At which biaxial strain in the (001) plane does the in-plane stress of Zn4CdSe5 (I-4m2) reach -0.828 GPa, within 0.200 GPa? To answer this, we ran PET-MAD-S 1.6 calculations in UPET. Runs exist for -2.4, -1.2, +1.2 and +2.4 % and for no other settings.

We start at -2.4 %, which gives -1.854 GPa. The value so far is too low. Since more stretching needs more tensile stress, the next setting to try is -1.2 %, which gives -0.889 GPa. That counts as a match for the target, and the search ends here after two runs.